Finding a crystal with a specified minimum direct gap among crystals that contain germanium

A minimum direct gap of 1.6 eV, with a tolerance of 0.1 eV, is to be found among 10 crystals that contain germanium. Each candidate is calculated separately with LAK in VASP. The crystal structures had been relaxed beforehand with PBE, a different method from the one used here.

The known values of mean atomic mass for all candidates are given in the following table.

| candidate | mean atomic mass (u) |
|---|---|
| Hf5GeN8 (Pm) | 77 |
| Ge2N2O (Cmc2_1) | 38 |
| ZrGeO4 (P4/nbm) | 38 |
| Si3Ge5 (P3m1) | 56 |
| Hf3GeO8 (Pmm2) | 61 |
| Ge2BiSbTeSe4 (Cm) | 102 |
| SiGe (R-3m) | 50 |
| Si2GeN4 (I-42d) | 26 |
| MgGeO3 (I4/mcm) | 29 |
| GeSnO4 (Pmn2_1) | 43 |

Among crystals that contain germanium, minimum direct gap mostly falls as mean atomic mass rises according to earlier results. This trend was used to pick the next candidate.

Starting with Si3Ge5, a value of 1.0 eV is found.

The value is too low. A candidate with a lower mean atomic mass, GeSnO4 at 43 u, was calculated next and yields 1.6 eV.

The result lies within tolerance, so this is the crystal being searched for.